### Screening crystals of space group Pmm2 that contain sulfur by density

This section describes a search over 14 crystals of space group Pmm2 that contain sulfur. The target is a density of 6.80 g/cm³, with a tolerance of 0.20 g/cm³, and each density is computed with PBEsol in VASP 6.6.1, one candidate at a time.

We start from the known mean atomic mass of each candidate, listed here.

```json
[
  {"candidate": "YCuSO", "mean atomic mass (u)": 50.13},
  {"candidate": "SnPb3TeSe2S", "mean atomic mass (u)": 132.24},
  {"candidate": "ZnCdSeS", "mean atomic mass (u)": 72.21},
  {"candidate": "MgGeCS", "mean atomic mass (u)": 35.25},
  {"candidate": "MgSnS2", "mean atomic mass (u)": 51.78},
  {"candidate": "CdSn3TeS3", "mean atomic mass (u)": 86.54},
  {"candidate": "ZnHgTeS", "mean atomic mass (u)": 106.41},
  {"candidate": "ZnHg3TeS3", "mean atomic mass (u)": 111.37},
  {"candidate": "Zn6Te2SeS3", "mean atomic mass (u)": 68.55},
  {"candidate": "Mg3CdTeSeS2", "mean atomic mass (u)": 57.00},
  {"candidate": "KNaNb2S6", "mean atomic mass (u)": 44.03},
  {"candidate": "Hg2Pb2Te2SeS", "mean atomic mass (u)": 147.73},
  {"candidate": "HgPb3Te3S", "mean atomic mass (u)": 154.63},
  {"candidate": "K2Sc2TeSO2", "mean atomic mass (u)": 44.97}
]
```

Among crystals of space group Pmm2 that contain sulfur, a higher mean atomic mass mostly goes with a higher density, according to earlier results. This guided which candidate to try next.

Our first candidate, YCuSO, gives a density of 5.01 g/cm³. To bring the value up, we take CdSn3TeS3, which has a higher mean atomic mass (86.54 u). This gives 5.82 g/cm³. A linear estimate from the last two results gives a mean atomic mass of about 130.59 u. The closest remaining candidate is SnPb3TeSe2S, at 132.24 u. It gives 7.72 g/cm³. A straight-line estimate through the latest two results gives a mean atomic mass of about 110.11 u. Of the candidates not yet calculated, ZnHg3TeS3 lies nearest, at 111.37 u, and yields 8.76 g/cm³. ZnHg3TeS3 did not behave as the rule of thumb predicts, so the mean atomic mass is not all that counts. The search continues from here. To bring the value down, we take ZnHgTeS, which has a lower mean atomic mass (106.41 u). This gives 6.69 g/cm³. This is the crystal we were looking for, so the search ends here.